At which biaxial strain in the (001) plane does the band gap of Cs2AgSbBr6 (Fm-3m) reach 0.390 eV, within 0.010 eV? I answered this with PBEsol calculations in GPAW. Runs are possible at -3, -2, -1 and 0 % and at no other settings.

I started at 0 %, which gives 0.626 eV.

The next run uses −1 % and gives 0.551 eV. I chose it because the first run, made at the extreme setting, gave a result that was too high, so only settings on one side were left.

Drawing a straight line through the last two results puts the target near −3.1 %. So next is −3 %, giving 0.391 eV.

That is close enough to 0.390 eV, so I ended the search here.